Which of 10 crystals that contain gallium reaches a minimum optical phonon frequency of 37 cm⁻¹? A deviation of up to 2 cm⁻¹ is accepted. The candidates are calculated one after the other, using PET-OMAD-S in UPET 0.3.1.

Known values of the bulk modulus from earlier calculations are listed for all candidates.

| candidate | structure | bulk modulus (GPa) |
|---|---|---|
| GaIn5P6 | P31m | 66 |
| GaSbAs2 | Pm | 27 |
| GaBAs2 | P-4m2 | 92 |
| Ti3GaC2 | P6_3/mmc | 157 |
| AlGa2SbP2 | P3m1 | 68 |
| GaHgSbTe | R3m | 43 |
| GaInSb2 | R3m | 44 |
| Ga4SbAs2P | Pmm2 | 62 |
| Ga3In4Sb7 | R3m | 44 |
| AlGa4P5 | I-4m2 | 79 |

Earlier results for crystals that contain gallium show a trend. Those with a higher bulk modulus mostly have a higher minimum optical phonon frequency. This guides the choice of candidates.

1. First, GaSbAs2 is tried. Its minimum optical phonon frequency is 22 cm⁻¹.
2. The last result is too low. A crystal with a higher bulk modulus is next. This is GaInSb2, with a bulk modulus of 44 GPa. It gives 38 cm⁻¹.

The tolerance is met. This crystal is the result of the search.